The question was at which biaxial strain in the (0001) plane the volume per atom of WMoSe4 (P-6m2) would be 19.87 Å³, with a tolerance of 0.03 Å³. It was answered by runs with GFN1-xTB in tblite. The available settings were limited to 0, +0.5, +1 and +1.5 %, and no runs were made at other values.

The search began at 0 %, where the calculation gave 19.35 Å³.
The value so far was too low. Since stretching a crystal usually gives it more volume, the next run used +0.5 %, which gave 19.52 Å³.
From the last two runs, a linear estimate placed the target at roughly +1.53 %. The nearest setting available was +1.5 %, which gave 19.85 Å³.
At +1.5 % the value of 19.85 Å³ met the target, and the search ended after three runs.